I wanted one of 10 crystals of space group I4/mcm with a band gap of 3.2 eV, within 0.2 eV. The candidates were calculated one by one with LAK in VASP 6.6.1. Here is the mean nearest-neighbour distance for each candidate, taken from earlier calculations:

| candidate | mean nearest-neighbour distance (Å) |
|---|---|
| KHF2 | 1.5320 |
| BaPbO3 | 2.3171 |
| SrBe2N2 | 1.8691 |
| Zr2Ga | 2.8642 |
| CaBe2N2 | 1.8196 |
| KHBr2 | 2.1271 |
| MgPbSe2 | 2.7951 |
| CaPbO3 | 2.2307 |
| Zr2Ni | 2.7616 |
| SrPbO3 | 2.2715 |

What helps here is that, in earlier results for crystals of space group I4/mcm, a larger mean nearest-neighbour distance has mostly come with a smaller band gap. So the mean nearest-neighbour distance can guide which one to check.

1. First up: SrBe2N2, with a band gap of 2.5 eV.
2. Since the result is below the target, I picked a crystal with a smaller mean nearest-neighbour distance, CaBe2N2 with 1.8196 Å, and got 3.2 eV.

It's within the tolerance, so this is the one. Total: two runs.